The task is to find the biaxial strain in the (001) plane at which ZrHf2VO8 (Cmmm) has a mean nearest-neighbour distance of 2.0118 Å, give or take 0.0020 Å. We use MACE-MPA-0 in MACE 0.3.16 and try one setting after another. Only -3.6, -2.4, -1.2 and 0 % are available as settings for the runs, and any answer must be chosen from among them.

The first run is made at −1.2 % and gives a value of 2.0284 Å.

Since the result so far is too high and since stretching a crystal usually moves its atoms apart, the sensible next step is −2.4 %. Running it gives 2.0131 Å.

With 2.0131 Å at −2.4 %, we have reached the target of 2.0118 Å. The search took two runs.